The question was which of these 13 crystals of two elements has a minimum direct gap of 1.960 eV, give or take 0.200 eV. I ran the candidates one by one with PBE in SIESTA 5.4.2.

The table lists the formation energy of every candidate. These values come from earlier calculations.

```json
[
  {"candidate": "Si5Sn", "structure": "Imm2", "formation energy (eV/atom)": 0.073},
  {"candidate": "AgI", "structure": "zinc blende", "formation energy (eV/atom)": -0.377},
  {"candidate": "Ca3P4", "structure": "Fdd2", "formation energy (eV/atom)": -1.027},
  {"candidate": "SnO2", "structure": "P3_221", "formation energy (eV/atom)": -1.182},
  {"candidate": "CaF2", "structure": "fluorite", "formation energy (eV/atom)": -4.107},
  {"candidate": "OsSi", "structure": "P2_13", "formation energy (eV/atom)": -0.331},
  {"candidate": "Hf3N4", "structure": "I-43d", "formation energy (eV/atom)": -1.661},
  {"candidate": "InS", "structure": "Pnnm", "formation energy (eV/atom)": -0.545},
  {"candidate": "LiI", "structure": "wurtzite", "formation energy (eV/atom)": -1.509},
  {"candidate": "SiSn", "structure": "R3m", "formation energy (eV/atom)": 0.171},
  {"candidate": "Li3As", "structure": "P6_3/mmc", "formation energy (eV/atom)": -0.729},
  {"candidate": "BP", "structure": "wurtzite", "formation energy (eV/atom)": -0.421},
  {"candidate": "Mg3Sb2", "structure": "P-3m1", "formation energy (eV/atom)": -0.361}
]
```

Among crystals of two elements, a higher formation energy mostly goes with a smaller minimum direct gap. That guides the choice here. First up was Li3As. The result was 1.691 eV. That is too low, so I picked a crystal with a lower formation energy: SnO2, at -1.182 eV/atom. It gave 1.622 eV. That didn't follow the rule. The result for SnO2 moved away from the target, so more than formation energy matters here. I kept going. Since the result is too low, the next candidate should have a lower formation energy. We choose Hf3N4, with -1.661 eV/atom, and obtain 1.903 eV. That matches 1.960 eV within the tolerance. This is the one. It took three runs.